Finding the pressure that gives BaS (rock salt) a target volume per atom

For BaS (rock salt), the pressure is varied until the volume per atom reaches 29.3 Å³ within 0.2 Å³. Each run is a PBEsol calculation in Quantum ESPRESSO. Results are available for 0, 2, 4 and 6 GPa, and nowhere in between.

At 0 GPa, the starting run gives 31.9 Å³. The value so far is too high. Since pressure lowers the volume per atom, the next run uses 4 GPa, which gives 29.6 Å³. Still short of the target, though in the right direction. Going on to 6 GPa gives 28.8 Å³. The search ends without a match. Results for the neighbouring settings 4 GPa and 6 GPa enclose the target of 29.3 Å³, yet both fall outside the tolerance. Of the two, 4 GPa comes closest, at 29.6 Å³. Linear interpolation places the target at about 4.8 GPa.